Calculations with PBEsol in VASP 6.6.1 were used to find the share of Al replaced by Ga that brings the density of AlP (zinc blende) to 2.60 g/cm³ within 0.09 g/cm³. Calculations are available only at 0, 25, 50, 75 and 100 %.

A first run was made at 0 %. It gives 2.35 g/cm³. An end setting was used first and its value is too low. Only one side is left to search, and 25 % comes next, with 2.80 g/cm³. Between the adjacent settings 0 % and 25 % the result passes the target of 2.60 g/cm³, but at neither setting is it within the tolerance. The best available setting is 25 % (2.80 g/cm³). Interpolating linearly gives approximately 14 %.